Among 9 crystals of two elements, I look for one with a band gap of 1.533 eV, allowing 0.060 eV either way. Each candidate is calculated separately with vdW-DF-C09 in SIESTA. All structures come from an earlier relaxation with r2SCAN+rVV10. The mean atomic mass of each candidate is already known and is listed below.

| candidate | mean atomic mass (u) |
|---|---|
| PbTe (Cmcm) | 167 |
| CrCl3 (R-3) | 40 |
| SnTe (Cmc2_1) | 123 |
| MoO3 (P2_1/m) | 36 |
| SiTe (Cmc2_1) | 78 |
| MoO3 (Pnma) | 36 |
| PbS (Cmcm) | 120 |
| GeTe (Cmcm) | 100 |
| PbSe (Cmcm) | 143 |

For crystals of two elements, earlier results suggest that the band gap is mostly smaller where the mean atomic mass is higher. I let this guide the search. I start with PbS, whose band gap comes out as 0.972 eV. Too low, so the next candidate should have a lower mean atomic mass. I pick SiTe, with 78 u, which gives 0.392 eV. For SiTe the result went against the rule of thumb and away from the target. This tells me that more than the mean atomic mass matters, and I go on with the search. To bring the value up, I go to a crystal with a lower mean atomic mass: MoO3 (P2_1/m) (36 u). It gives 1.903 eV. A straight line through the last two results puts the target at a mean atomic mass of about 46 u. Of the crystals left, CrCl3 comes nearest, with 40 u, and it gives 1.559 eV. With this crystal I have found the one with 1.533 eV, after four runs in all.